### Screening crystals of three elements for a target effective electron mass

We are given 11 crystals of three elements and wish to find one whose effective electron mass lies within 0.010 mₑ of 0.263 mₑ. The effective electron mass is computed for a single candidate at a time, with PBEsol in Quantum ESPRESSO 7.5. Earlier calculations have provided the band gap for every candidate. These are collected in the following table.

| candidate | structure | band gap (eV) |
|---|---|---|
| In4PbI6 | Pbam | 1.452 |
| Ge3N2O3 | Cmc2_1 | 1.383 |
| Ge2SiN4 | I-42d | 2.583 |
| YInN2 | Cm | 1.170 |
| CdPbSe2 | P6_3mc | 0.971 |
| K2SeBr6 | Fm-3m | 1.477 |
| ScInN2 | P4/nmm | 0.370 |
| MgGeN2 | R-3m | 2.372 |
| HfZnN2 | I4_1/amd | 1.069 |
| Sc5InN6 | P2/m | 0.455 |
| YPO4 | I4_1/amd | 5.968 |

Earlier results for crystals of three elements show that those with a larger band gap mostly have a larger effective electron mass. We use this to guide the choice. Take MgGeN2 first. Its calculated effective electron mass is 0.395 mₑ. Since the value is too high, we choose K2SeBr6, with a smaller band gap of 1.477 eV, and obtain 0.309 mₑ. A linear estimate from the last two results points to a band gap of roughly 0.998 eV. Among those not yet tried, CdPbSe2 lies nearest with 0.971 eV, and we obtain 0.256 mₑ. This is the crystal we were looking for, so the search ends here.